Finding the biaxial strain in its plane at which ScIn3Bi2Sb2Te12 (single layer) reaches a set mean nearest-neighbour distance

Question: which biaxial strain in its plane gives ScIn3Bi2Sb2Te12 (single layer) a mean nearest-neighbour distance of 2.946 Å, within 0.002 Å? It is answered by runs with MACE-MPA-0 in MACE. The setting must be one of -1.5, 0, +1.5 and +3 %, as no other runs are possible.

Run one is made at 0 % and gives 2.953 Å. Next step: -1.5 %, chosen because the value is too high and stretching a crystal usually moves its atoms apart. This run gives 2.942 Å. Conclusion: no setting meets the target. -1.5 % and 0 % are neighbours, and the target of 2.946 Å falls between their results without either coming within the tolerance. Closest is -1.5 % at 2.942 Å, and linear interpolation puts the target near -1.0 %.